## The pressure at which Pb2NCl (R-3m) reaches the wanted lattice parameter c

In this part we want to find the pressure at which the lattice parameter c of Pb2NCl (R-3m) reaches 21.9463 Å, within 0.0090 Å. To answer this we ran calculations with r2SCAN in VASP 6.6.1. The runs were limited to 0, 1, 2 and 3 GPa, so no other settings were available to us.

The run at 3 GPa comes out at 21.8977 Å. Our current value is too low. From physics we expect that pressure usually shortens the lattice parameters. Following that, we chose 2 GPa, and it gave 21.9503 Å. This is close enough to 21.9463 Å, and we are done after two runs. Interpolated from our runs, the setting for exactly 21.9463 Å is about 2.08 GPa.